Of 12 crystals of three elements, the aim was to identify one with a minimum direct gap of 2.39 eV, to within 0.08 eV. The minimum direct gap was obtained with PBE+D3(BJ) in VASP, candidate by candidate. The crystal structures had been relaxed with r2SCAN before these calculations were made.

Each candidate's mean atomic mass was available in advance and is shown in the table below.

```
candidate,mean atomic mass (u)
Al4Sb3As (R3m),68.52
KGaSe2 (I-42d),66.69
Be4Se3S5 (P1),36.11
Zn2SiO4 (Pbam),31.83
In4Te5S (Cm),112.93
Ge4Se7S (C2),72.95
Sr2SeS (P4/mmm),71.57
AlGa4As5 (Imm2),68.05
Al2AsP (Cm),39.96
MgSiO3 (P2_1/c),20.08
In3AsP2 (P3m1),80.22
Ga3AsP2 (P3m1),57.67
```

For crystals of three elements, a higher mean atomic mass had mostly coincided with a smaller minimum direct gap in earlier results, so candidates were selected with this in mind.

The calculation for Be4Se3S5, the first candidate, gave 0.87 eV. As the result lay below the target, MgSiO3 was taken next for its lower mean atomic mass of 20.08 u, and it gave 4.89 eV. The last two results, joined by a straight line, pointed to a mean atomic mass of about 30.05 u. The nearest remaining candidate, Zn2SiO4 with 31.83 u, gave 2.43 eV. This crystal therefore matched the target of 2.39 eV, and the search was complete after three runs.